We determine at what biaxial strain in the (001) plane the band gap of ScHf2TaO8 (I-4) comes to 3.734 eV within a tolerance of 0.008 eV. The calculations are carried out with PBE in GPAW. The geometries entering the calculations had been obtained earlier by relaxation with PBEsol. The setup permits computations at 0, +1, +2 and +3 %, and no further settings are included in the series.

We begin at 0 %, where the calculation yields 3.765 eV.

The extreme setting used in the first run produced a value that was too high, which leaves only one side of the range open. The run with +2 % follows and gives 3.665 eV.

Drawing a straight line through the two most recent results, we estimate that the target is reached near +0.6 %. We therefore run at +1 %, the closest available setting, and obtain 3.736 eV.

That is close enough to the target, so the search stops at this point, having taken three runs.